This section searches 8 crystals with the wurtzite structure for a crystal with an elastic constant C11 of 126.21 GPa, allowing a deviation of 10.00 GPa. Calculations with PET-MAD-S 1.6+D3(BJ) in UPET are carried out for one candidate after another. For each candidate, the formation energy has already been calculated. These values are given in the table that follows.

| candidate | formation energy (eV/atom) |
|---|---|
| GaAs | -0.431 |
| GaSb | -0.204 |
| InAs | -0.362 |
| AlAs | -0.589 |
| GaP | -0.512 |
| AlSb | -0.216 |
| AlN | -1.690 |
| GaN | -0.725 |

The choice is guided by earlier results for crystals with the wurtzite structure, in which a higher formation energy was mostly accompanied by a lower elastic constant C11.

The search begins with InAs, and the calculation gives 95.28 GPa.

Because the last result is too low, the search moves to a crystal with a lower formation energy, namely GaP (-0.512 eV/atom). The result is 157.06 GPa.

From the last two results, a linear estimate puts the target at a formation energy of about -0.437 eV/atom. The best match among the remaining candidates is GaAs, with -0.431 eV/atom. It gives 126.12 GPa.

Since this result is within the tolerance of the target value, the search among the candidates is complete.